### Which of the crystals of four elements has the band gap we need

The question was which of 9 crystals of four elements has a band gap of 2.2 eV, to within 0.2 eV. I calculated the band gap for one candidate at a time with HISS in the unnamed plane-wave code. The mean atomic mass of each candidate, which was already available, is shown in the table that follows.

| candidate | structure | mean atomic mass (u) |
|---|---|---|
| AlGaBSb3 | Imm2 | 78.8 |
| ZnAlCuSe3 | Cm | 65.5 |
| In2Ag2TeSe3 | C2 | 101.2 |
| HfZn2SiO6 | R3 | 43.3 |
| Ba2TaFeO6 | Fm-3m | 60.7 |
| La4Sn3PbO4 | I4mm | 98.6 |
| Sc2Zn4FeGe2 | I4/mmm | 61.4 |
| Ti2Mo2SiGe | P4mm | 64.7 |
| Al2Ga4As3P3 | P3m1 | 54.2 |

Earlier results for crystals of four elements show that those with a higher mean atomic mass mostly have a smaller band gap, and I used that to guide the choice.

Ba2TaFeO6 was calculated first and gave a band gap of 3.8 eV.

Too high, so I moved to a crystal with a higher mean atomic mass, namely AlGaBSb3 (78.8 u), which gave 0.8 eV.

A linear estimate based on the last two runs points to a mean atomic mass of about 70.4 u, so I took ZnAlCuSe3, whose mean atomic mass of 65.5 u is the nearest remaining. It gave 2.3 eV.

This crystal fits the target, so no further candidates needed checking.